**Finding the strain along [0001] under uniaxial stress at which CoNiSi4 (R-3m) reaches a target mean nearest-neighbour distance**

Which strain along [0001] under uniaxial stress gives CoNiSi4 (R-3m) a mean nearest-neighbour distance of 2.307 Å, within 0.001 Å? Runs with PBEsol in Quantum ESPRESSO are carried out until this is settled. Only the settings -1.5, 0, +1.5 and +3 % can be used in the calculations.

We begin at 0 % and obtain 2.289 Å. It is known that stretching a crystal usually moves its atoms apart. With the present value too low, the search therefore continues with +3 %, and the result is 2.307 Å. This result lies within the tolerance of the target, and the search ends here.